Out of 9 films with (111) faces, which one comes to a surface energy of 0.553 J/m², within 0.090 J/m²? We check the candidates one after another with LDA in Quantum ESPRESSO.

The table below collects the mean nearest-neighbour distance of each candidate, taken from earlier calculations.

```
candidate      crystal structure    film  mean nearest-neighbour distance (Å)
Ni(111)                      fcc   4.0 Å                                 2.38
CaF2(111)               fluorite   9.2 Å                                 2.29
Nb(111)                      bcc   4.7 Å                                 2.55
YSn3(111)             Cu3Au type  10.6 Å                                 3.11
K2Se(111)           antifluorite  12.9 Å                                 3.22
In(111)                      fcc  10.7 Å                                 3.19
Cs2TeCl6(111)              Fm-3m  11.6 Å                                 2.75
Au(111)                      fcc   7.0 Å                                 2.86
ZnPt3(111)            Cu3Au type   6.7 Å                                 2.68
```

Previous results give us a rule of thumb for films with (111) faces. When their mean nearest-neighbour distance is larger, their surface energy is mostly lower, and this guides the choice. First up is ZnPt3(111), and its surface energy is 1.924 J/m². That is too high, so the next pick has a larger mean nearest-neighbour distance: YSn3(111), at 3.11 Å. It gives 0.592 J/m². That settles it: this crystal is the one we were after.